Finding the strain along [010] under uniaxial stress that gives In5Cu3Sn3Sb (Amm2) the wanted volume per atom

This entry tracks the search for the strain along [010] under uniaxial stress that brings the volume per atom of In5Cu3Sn3Sb (Amm2) to 23.282 Å³, within 0.005 Å³, using revPBE+D3(BJ) calculations in CP2K. Runs exist for -0.8, 0, +0.8 and +1.6 % and for no other settings.

At 0 %, the first result is 23.312 Å³.

So far the result is too high. We know that stretching a crystal usually gives it more volume, so the search moves to -0.8 %. That run gives 23.283 Å³.

That result is within the tolerance, which ends the search.